# Which of the films that contain iron has the wanted net spin moment per atom

Calculations with LDA in SIESTA 5.4.2, one candidate at a time, should find which of 9 films that contain iron has a net spin moment per atom of 1.75 μB within 0.03 μB. A relaxation with PBEsol precedes these calculations and supplies the structures.

The following table collects the density of states near the Fermi level of the candidates, as earlier calculations give it.

| candidate | crystal structure | film | DOS within 0.2 eV of the Fermi level (states/eV per atom) |
|---|---|---|---|
| Fe2NiPt(110) | Pmmm | 4.2 Å | 1.223 |
| AlFe3(110) | Fm-3m | 8.0 Å | 0.949 |
| FeCoB(110) | Fmmm | 5.3 Å | 0.961 |
| CaMnFeAs2(100) | I-4m2 | 3.8 Å | 0.744 |
| Fe2Co(100) | Fmmm | 7.0 Å | 1.111 |
| FeCo2Ni(110) | P4/mmm | 3.5 Å | 1.494 |
| FeCoNi2(110) | Pmmm | 6.0 Å | 1.002 |
| AlFe(110) | CsCl type | 10.3 Å | 1.002 |
| FeNi2Pt(110) | Pmmm | 8.4 Å | 1.129 |

Earlier results for films that contain iron guide the search. In these crystals, the net spin moment per atom is mostly larger when the density of states near the Fermi level is higher.

We begin with FeCo2Ni(110) and obtain 1.79 μB.

Too high, so we pick a crystal with a lower density of states near the Fermi level, namely FeNi2Pt(110) at 1.129 states/eV per atom. It yields 1.13 μB.

A higher density of states near the Fermi level should raise the value, so we try Fe2NiPt(110) (1.223 states/eV per atom) and find 1.75 μB.

The crystal thus fulfils the condition, and the search ends after three runs.